Calculations with PBEsol in VASP are used to determine the biaxial strain in the (100) plane at which MnFe2Ni3 (Pmmm) has a density of 9.239 g/cm³, to within 0.030 g/cm³. No settings other than -3.6, -2.4, -1.2 and 0 % were considered in the runs.

We begin at -2.4 %, where the calculation yields 9.162 g/cm³. The current value is too low, and the physics offers a clear guide here: stretching a crystal usually lowers its density. Following this, the search turns to -3.6 %, where the value is 9.300 g/cm³. Between the adjacent settings -3.6 % and -2.4 %, the results enclose the target of 9.239 g/cm³, but each lies outside the tolerance, so no setting qualifies. The closest result, 9.300 g/cm³, comes from -3.6 %. A linear estimate puts the crossing at about -3.1 %.